### Finding a crystal with a given density among crystals that contain cadmium

Which of 12 crystals that contain cadmium has a density of 5.639 g/cm³, within 0.300 g/cm³? Calculations in UPET with PET-OMAD-S answer this, one candidate after another. The table below lists the mean atomic mass of each candidate. These values are already known.

```
candidate       structure  mean atomic mass (u)
Cd2HgTe3           Cmc2_1                134.70
ZnCdSe2            Pmn2_1                 83.93
Zn2Cd2HgSe3S2          Cm                 85.72
CdAu3          Cu3Au type                175.83
Mg2Cd6Se5S3           R3m                 75.88
CdS                P6_3mc                 72.23
Mg2Cd                Cmcm                 53.67
Al2Cd3Pt3            Pmm2                122.05
Cd3AsP               Pmm2                 88.63
CdAg2Au           Heusler                131.28
Cd3SeS2              Imm2                 80.05
Zn2CdSn3Se3S3        P31m                 77.70
```

Earlier results for crystals that contain cadmium show a pattern. Those with a higher mean atomic mass mostly have a higher density. This guides our choice among them.

CdAg2Au is the first candidate. It gives a density of 12.543 g/cm³. This is above the target. A lower mean atomic mass should help. CdS has a mean atomic mass of 72.23 u, and its result is 4.847 g/cm³. By a straight line through the last two results, the target lies near a mean atomic mass of 78.31 u. We take Zn2CdSn3Se3S3, whose mean atomic mass of 77.70 u is closest among those left. It gives 4.621 g/cm³. The value for Zn2CdSn3Se3S3 went away from the target. This contradicts the rule of thumb. The mean atomic mass is only part of the picture. The search goes on from here. Since the result is too low, the next candidate has a higher mean atomic mass. It is Zn2Cd2HgSe3S2, whose mean atomic mass is 85.72 u. The calculation gives 5.853 g/cm³. This is within the tolerance of the target. This crystal is the one we were looking for.